# Share of Ge replaced by C required for a target formation energy in Si2GeSn (P31m)

The question was at which share of Ge replaced by C the formation energy of Si2GeSn (P31m) reached 0.227 eV/atom, within 0.004 eV/atom. It was answered with PET-MAD-S 1.6 calculations in UPET. Runs were available for 0, 33.3, 66.7 and 100 %, and only for these.

Starting at 0 %, the calculation returned 0.091 eV/atom. The value from the first run was too low. That run had used an extreme setting, so all remaining settings lay on one side of it, and 66.7 % came next, giving 0.228 eV/atom. This was within the tolerance, and the search ended after two runs. Exactly 0.227 eV/atom corresponded to about 66.2 %, by interpolation between the runs.